The task: find the share of Pt replaced by Au at which Pt (fcc) has a density of 18.75 g/cm³, give or take 0.10 g/cm³. Calculations with MACE-MPA-0, run in MACE, will answer it. Keep in mind that runs can only be done at the following settings: 0, 25, 50, 75 and 100 %.

At 0 %, the first run comes out at 20.61 g/cm³.

With the first run at the end of the range and its value too high, the settings on one side are all that is left. The run with 25 % gives 20.14 g/cm³.

A straight line through the last two runs reaches the target at about 99 %. The nearest available setting is 100 %, which gives 18.09 g/cm³.

From the last two runs, a linear estimate puts the target at roughly 76 %. We take 75 %, the nearest available setting, and obtain 18.74 g/cm³.

That is within the tolerance of the target, so the search is finished.